For Sr2ZnMoO6 (I4/m), the pressure is sought that brings the band gap to 2.31 eV, within 0.04 eV, using r2SCAN calculations in the unnamed code. Only the settings -2, -1, 0, 3, 7, 15, 30, 50 and 100 GPa can be computed.

The search starts at 30 GPa, which gives 2.19 eV.

One run cannot show the direction for a value below the target. A run at 3 GPa is added and gives 2.47 eV.

The linear estimate from the last two runs is about 18.4 GPa. The closest setting available is 15 GPa, which gives 2.33 eV.

This is within the tolerance, so the search ends.